### A screen of crystals of space group P-4m2 that contain selenium for a chosen effective electron mass

The task is to find, among 8 crystals of space group P-4m2 that contain selenium, a crystal with an effective electron mass of 0.048 mₑ within 0.004 mₑ. We calculate one candidate after another with HSE06, using the unnamed code. The table below lists the band gap for each candidate, taken from earlier calculations.

```
candidate,band gap (eV)
Ga3CuAs2Se2,0.9
Ga3AuAs2Se2,0.4
Zn2SeO,1.5
Zn2TeSe,2.0
Al3AgAs2Se2,2.1
LiGa3As2Se2,1.6
In3AgAs2Se2,0.5
Cd2SeO,0.8
```

For crystals of space group P-4m2 that contain selenium, earlier results link a larger band gap to a larger effective electron mass in most cases, and this guides the choice. For the first candidate, Cd2SeO, we obtain 0.103 mₑ. To bring the result down, we look for a crystal with a smaller band gap. Ga3AuAs2Se2, at 0.4 eV, gives 0.042 mₑ. The last two results suggest, by a straight line, a band gap of about 0.4 eV for the target. Among the candidates left, In3AgAs2Se2 (0.5 eV) is nearest, and its result is 0.046 mₑ. That is close enough to 0.048 mₑ, and the search ends with this crystal.